**Finding the share of Ta replaced by Mo that gives TaC (rock salt) a chosen lattice parameter a**

The question here is at which share of Ta replaced by Mo the lattice parameter a of TaC (rock salt) reaches 4.4456 Å, to within 0.0050 Å. We answer it with MS-B86bl calculations in VASP 6.6.1. We can run calculations at 0, 25, 50, 75 and 100 % and at no other settings.

At 25 %, the first value obtained is 4.4349 Å.

This is below the target. With only one point, the direction is not yet clear, so we try 75 % next, which gives 4.3843 Å.

Wrong direction, then: the next run is on the other side, at 0 %, and gives 4.4595 Å.

No setting meets the tolerance. The target of 4.4456 Å lies between the results for 0 % and 25 %, which are neighbours among the available settings, but neither is close enough. The nearer of the two is 25 %, at 4.4349 Å. A straight line between the two results reaches the target at about 14 %.